**Finding the pressure that gives HgCdTe2 (P3m1) a chosen lattice parameter a**

For HgCdTe2 (P3m1), we look for the pressure at which the lattice parameter a comes to 4.4478 Å, within 0.0060 Å. Each run is a calculation with Stillinger-Weber in LAMMPS. Calculations are available only at the following settings: 0, 1, 2 and 4 GPa.

The first run, at 1 GPa, gives 4.5403 Å.

The value so far is too high. Since pressure usually shortens the lattice parameters, the next setting should lie on the side this indicates, so we try 2 GPa. It gives 4.5080 Å.

A straight line through the last two runs reaches the target at about 3.9 GPa. The nearest available setting is 4 GPa, which gives 4.4501 Å.

This lies close enough to the target, and we stop here.